For TiGeC2 (P6_3mc), the biaxial strain in the (0001) plane is sought at which the volume per atom comes to 12.71 Å³, within 0.02 Å³. Each run is a calculation with PET-OMat-S+D3(BJ) in UPET. The set of settings at which calculations were possible is limited to -0.8, 0, +0.8 and +1.6 %.

The search begins at 0 %, where the value obtained is 12.57 Å³. The search has so far produced a value that is too low. As stretching a crystal usually gives it more volume, the next run is made at +1.6 %, which returns 12.85 Å³.

The last two results, joined by a straight line, indicate a setting of about +0.80 %. The next run uses the closest available value, +0.8 %, and gives 12.72 Å³. The target is thus reached within the tolerance, and the search ends here.

The complete sequence of runs is given in the table that follows, beginning with the earliest.

```
strain (%)  volume per atom (Å³)
0                          12.57
1.6                        12.85
0.8                        12.72
```